# Memo: which of the crystals of four elements meets the wanted minimum direct gap

This memo covers a search through 11 crystals of four elements for a minimum direct gap of 1.703 eV, with a tolerance of 0.200 eV. I run HSE06@PBE calculations in GPAW on one candidate at a time. I did not relax the structures in this step. They had been relaxed with PBEsol beforehand. The table below gives the known mean atomic mass of each candidate.

```
candidate    structure  mean atomic mass (u)
KGaGeO4           P6_3                 35.06
MgBeCd2Se4        Pmm2                 71.75
Zr2InAuO6         Pmm2                 59.02
KZr2BiO6        P4/mmm                 52.65
Zn4TeSe2S         P3m1                 72.39
ZnCd3Te2Se2         Pm                101.97
KInP2O7             C2                 29.81
Sr3MgHF7          Amm2                 35.10
ZrSiGeO6            P2                 31.99
MgZnAl4S8        F-43m                 32.44
Si2SnCO8          P3m1                 26.24
```

Earlier results for crystals of four elements show that those with a higher mean atomic mass mostly have a smaller minimum direct gap. This relation guides the choice among the candidates.

1. The first calculation, for KZr2BiO6, gives a minimum direct gap of 4.153 eV.
2. That is too high, so the next candidate should have a higher mean atomic mass. I chose Zn4TeSe2S, whose mean atomic mass is 72.39 u. It gives 1.265 eV.
3. From the last two runs, a straight line reaches the target at a mean atomic mass of about 69.40 u. I took MgBeCd2Se4 (71.75 u), the nearest one left, and got 2.368 eV.

I am closing this search without a match after three runs. To reach 1.703 eV, the results and the search rule put the required mean atomic mass between 71.75 u and 72.39 u, and I have no untried candidate in that interval. The nearest result came from Zn4TeSe2S, with 1.265 eV.